For Sc2Ge2Te5 (P-3m1), the minimum direct gap is to reach 0.73 eV, within 0.01 eV. The strain along [0001] under uniaxial stress needed for this is found with rev-vdW-DF2 calculations in VASP 6.6.1. The available runs are limited to -3.6, -2.4, -1.2 and 0 %.

At 0 %, the first run gives 0.78 eV.
Too high a result at the end of the range leaves only one direction open. The first run gave such a result. The next run therefore uses -1.2 %. It yields 0.73 eV.
The result is close enough to the target. The search took two runs.